Which of 10 crystals of space group R3m has a volume per atom of 31.77 Å³, within 0.60 Å³? To find out, the volume per atom is calculated with rev-vdW-DF2 in VASP 6.6.1 for one candidate at a time.

As a guide, the following table lists the known mean atomic mass of each candidate.

```
candidate	mean atomic mass (u)
SrSnS3	60.50
ZnPbSe2	107.63
TiVC	36.94
Si4Ge4PbC	62.21
ScSbTe2Se	100.18
AlAuIN	91.21
KScH2F2	20.68
AsP	52.95
ZnTe2C	83.15
Ge2Bi2Te5	133.47
```

For crystals of space group R3m, earlier results indicate that the volume per atom is mostly larger where the mean atomic mass is higher. The choice of candidates follows this trend.

The first candidate is TiVC. Its volume per atom is 11.91 Å³. This is too low, so the next candidate should have a higher mean atomic mass. We take ZnPbSe2, with a mean atomic mass of 107.63 u, and obtain 27.37 Å³. A linear estimate based on the last two points places the target at a mean atomic mass of roughly 127.75 u. We therefore calculate Ge2Bi2Te5, whose mean atomic mass of 133.47 u is closest, and obtain 31.84 Å³. This value lies within the tolerance of the target, so this crystal is the one we were looking for.